Calculations with PBE in SIESTA 5.4.2 were used to establish at which pressure the mean nearest-neighbour distance of PbTiO3 (cubic perovskite) comes to 2.1473 Å, with a tolerance of 0.0020 Å. No settings other than 0, 2.5, 5 and 7.5 GPa are accessible in the calculations.

Starting at 0 GPa gave 2.1513 Å. It is known that pressure usually brings the atoms closer together. Because the current value is too high, 5 GPa was chosen next, and it yielded 2.1323 Å.

As the results at 0 GPa and 5 GPa fall on either side of the target, 2.5 GPa was calculated next and gave 2.1414 Å. Between 0 GPa and 2.5 GPa, two adjacent settings, the target of 2.1473 Å is crossed, but neither result is close enough to it. The nearest value is 2.1513 Å, for 0 GPa. By linear interpolation, the target would be reached at about 1.0 GPa.